Looking for the biaxial strain in the (100) plane that gives HfTi5N6 (C2/m) an in-plane stress of 12.40 GPa (within 1.00 GPa). Using MACE-MPA-0 in MACE. We can compute at -2.4, -1.2, +1.2 and +2.4 % and at no other settings.

First run at −1.2 %: −7.48 GPa.

Value too low at this point. More stretching needs more tensile stress, so we try +1.2 % next. The run gives 6.35 GPa.

By a straight line through the last two points, the target lies at about +2.2 %. The run at +2.4 %, the closest setting available, gives 11.77 GPa.

This meets the target of 12.40 GPa. Done after three runs.